Among 10 crystals that contain nitrogen, we seek one whose minimum direct gap is 0.6 eV, within 0.1 eV. Calculations with rVV10 in Quantum ESPRESSO check the candidates one at a time. A separate method, PBE, was used earlier to relax the crystal structures.

One property is known from the start: the mean atomic mass. The table lists it for every candidate.

```
candidate          mean atomic mass (u)
Ge2SiN4 (P2_1/m)                     33
YAlGa2N4 (Pm)                        39
Sc2GaN3 (Immm)                       34
TaNO (P2_1/c)                        70
Sc2InN3 (Immm)                       41
Sc3In2N5 (I4/mmm)                    43
MgZrN2 (R-3m)                        36
Sc2GaInN4 (Cmmm)                     41
Sc4InN5 (Immm)                       36
Mg4ZrN4 (P-43m)                      27
```

A rule of thumb guides the next pick. In earlier results for crystals that contain nitrogen, those with a higher mean atomic mass mostly have a smaller minimum direct gap. We start with Sc2InN3. The result is 1.6 eV. To bring the value down, we need a higher mean atomic mass. Sc3In2N5 has 43 u and gives 0.6 eV. The result is within the tolerance of the target value. This crystal is the answer.